### Lattice parameter a across crystals of space group Im-3 that contain oxygen: locating a match

Here 11 crystals of space group Im-3 that contain oxygen are searched for a lattice parameter a of 7.34 Å, within 0.01 Å. PBE+U runs in VASP take them one after another. Candidates with their known mean atomic mass:

```
candidate,mean atomic mass (u)
SrCr3Bi4O12,63.6
CaMn3Co4O12,31.6
SrMn3Ni4O12,34.0
MgMn4Ni3O12,30.6
SrMn3Ge4O12,36.7
NaMn3Ru4O12,39.2
BaMn3Ni4O12,36.4
BaMn3Cr4O12,35.1
SrCr4Ni3O12,33.2
Mn4Fe3SnO12,34.9
CaMn3Ni4O12,31.6
```

For crystals of space group Im-3 that contain oxygen, a higher mean atomic mass has mostly come with a larger lattice parameter a in earlier results, and the choice uses this.

Starting with SrCr4Ni3O12 gives 7.41 Å. Too high. A crystal with a lower mean atomic mass comes next: MgMn4Ni3O12, at 30.6 u. It gives 7.28 Å. Below target, so CaMn3Co4O12 is chosen for its higher mean atomic mass of 31.6 u. It yields 7.33 Å. This is the crystal that was looked for.